Which of 11 crystals of space group R3m has an effective hole mass of 2.1 mₑ, within 0.1 mₑ? Calculations with PBEsol in Quantum ESPRESSO 7.5 answer this, one candidate at a time.

For each of the candidates, the band gap has been determined in previous calculations. The values are as follows.

```
candidate,band gap (eV)
Be4CdSe2S3,2.039
Mg2Cd2HgTe5,0.460
Pb5Se4S,0.536
Al4InAs3P2,0.688
Al3InAs2P2,1.272
LiInH2F2,1.976
Tl3BiSe3,0.621
Cd5Se4S,0.467
Ga3InP4,1.011
InAsO3,2.562
AlGa3P4,1.440
```

For crystals of space group R3m, earlier results suggest a simple guide: a larger band gap usually comes with a larger effective hole mass. The choice of candidates follows this rule.

A first calculation, for Pb5Se4S, gives 0.5 mₑ. Being too low, this points towards a larger band gap. The candidate InAsO3, with a band gap of 2.562 eV, gives 2.1 mₑ. That agrees with 2.1 mₑ within the tolerance, so this crystal is the one we were looking for.